This experiment searches 14 crystals that contain oxygen for a density of 5.9 g/cm³, allowing 0.2 g/cm³ either way. Each candidate is calculated separately with r2SCAN, using VASP 6.6.1.

For every candidate, the mean atomic mass is known in advance:

| candidate | structure | mean atomic mass (u) |
|---|---|---|
| LiGaSiO4 | C2/m | 24 |
| SiCO4 | F-43m | 17 |
| ZnH2SO5 | P-1 | 20 |
| MgZnSiGeO6 | Cc | 29 |
| HfTi3O8 | Pm | 38 |
| Ta2NbTl3B2O12 | Amm2 | 64 |
| ZrHf2TiO8 | C2/m | 52 |
| ScAlIn2O6 | R3 | 40 |
| HfTaO4 | P-42_1m | 71 |
| Sr2MgSi2O7 | P-42_1m | 31 |
| CaMnO3 | P6_3/mmc | 29 |
| W3MoO12 | P4mm | 52 |
| ZrAl2PbO6 | I-42m | 45 |
| AlBiO3 | Imma | 57 |

A guide for the search comes from earlier results for crystals that contain oxygen. Within this group, a higher mean atomic mass mostly goes with a higher density.

The first run is for CaMnO3 and gives 4.3 g/cm³.

The result lies below the target, which points to a higher mean atomic mass. The next candidate is ScAlIn2O6, with 40 u, and it gives 5.8 g/cm³.

This crystal is the one that was looked for, so the search ends here.